Calculations with PBEsol in GPAW serve to find the share of Fe replaced by Co that brings the density of states near the Fermi level of TiFe (CsCl type) to 0.468 states/eV per atom, to within 0.010 states/eV per atom. Calculations are available only at 0, 6.25, 12.5 and 25 %, so the answer must be chosen from these settings.

At 25 %, the starting point, the result is 0.605 states/eV per atom. The value from the first run, made at a limiting setting, exceeds the target. The search therefore continues on the only side left, where 12.5 % gives 0.511 states/eV per atom.

The last two points, joined by a straight line, meet the target at roughly 6.8 %. The closest available setting is 6.25 %, with a result of 0.464 states/eV per atom. With this result inside the tolerance, the search stops.